Searching crystals of space group P-3m1 that contain tungsten for a given density of states near the Fermi level

Target: a density of states near the Fermi level of 0.611 states/eV per atom, within 0.009 states/eV per atom. Candidates: 10 crystals of space group P-3m1 that contain tungsten. Each is calculated in turn with PBEsol in the unnamed plane-wave code.

From earlier calculations, the volume per atom is known for every candidate:

| candidate | volume per atom (Å³) |
|---|---|
| W2Mo | 15.578 |
| Ta4W5 | 16.399 |
| TaWC2 | 10.900 |
| WMo3N4 | 9.850 |
| Nb4W5 | 16.393 |
| WMoN2 | 9.858 |
| ZrWN2 | 10.854 |
| HfWC2 | 11.639 |
| AlWN2 | 9.162 |
| TaW2 | 16.205 |

For crystals of space group P-3m1 that contain tungsten, earlier results link a larger volume per atom to a higher density of states near the Fermi level in most cases, which helps pick the next candidate.

Starting with W2Mo gives 0.499 states/eV per atom. The result falls short of the target, so a crystal with a larger volume per atom follows. Ta4W5, with 16.399 Å³, gives 0.606 states/eV per atom. This crystal meets the target of 0.611 states/eV per atom, and the search ends after two runs.